## Tuning the mean nearest-neighbour distance of ScAs (rock salt) by pressure

Which pressure brings the mean nearest-neighbour distance of ScAs (rock salt) to 2.7170 Å, within 0.0040 Å? MACE-MPA-0 calculations in MACE 0.3.16 are made at several settings to find out. Runs are available only at 0, 2, 4 and 8 GPa.

The run at 0 GPa comes first and gives 2.7456 Å.
So far the value was too high. The next setting, 4 GPa, lies on the side indicated by the fact that pressure usually brings the atoms closer together. Its result was 2.7054 Å.
A straight line through the last two runs reaches the target at about 2.8 GPa. The nearest available setting, 2 GPa, gives 2.7245 Å.
No available setting meets the target of 2.7170 Å. The results for the neighbouring settings 2 GPa and 4 GPa bracket it, but both lie outside the tolerance. 2 GPa comes closest, at 2.7245 Å. A straight line between the two results crosses the target near 2.8 GPa.

The following table gives every run described above, in order of execution.

| pressure (GPa) | mean nearest-neighbour distance (Å) |
|---|---|
| 0 | 2.7456 |
| 4 | 2.7054 |
| 2 | 2.7245 |